The aim here is to find, among 12 crystals of space group R3, one with an elastic constant C11 of 214.3 GPa to within 8.0 GPa. Each candidate gets its own MACE-MPA-0 calculation in MACE 0.3.16, one after the other.

Earlier calculations already give the volume per atom of each candidate, listed below.

| candidate | volume per atom (Å³) |
|---|---|
| LiSn2SbO6 | 12.9 |
| AlFeBi2O6 | 12.4 |
| TiMn3O6 | 11.1 |
| LuScAlInO6 | 11.7 |
| Ti2CoNiO6 | 10.6 |
| VAl3O6 | 9.2 |
| Co3RuSi3Ge | 11.8 |
| TiNi4Si3 | 11.8 |
| NaLiTaNbS6 | 21.1 |
| Na3LiNb2Sb2O12 | 11.9 |
| TiCd2GeO6 | 12.1 |
| FeCuSn2O6 | 12.0 |

Previous calculations on crystals of space group R3 show a pattern: where the volume per atom is larger, the elastic constant C11 is mostly lower. This steers our choice. Our first calculation, for LiSn2SbO6, gives 152.8 GPa. That is too low, so we moved to a crystal with a smaller volume per atom: TiMn3O6, at 11.1 Å³. It gives 263.3 GPa. Drawing a straight line through the two latest results, the target should sit at a volume per atom of roughly 11.9 Å³. Among those left, Na3LiNb2Sb2O12 is nearest at 11.9 Å³. Its result is 242.7 GPa. From the last two points, a straight line suggests a volume per atom of about 13.0 Å³. We picked AlFeBi2O6, the closest remaining candidate at 12.4 Å³, and got 220.6 GPa. This is the one we were looking for, found after four runs.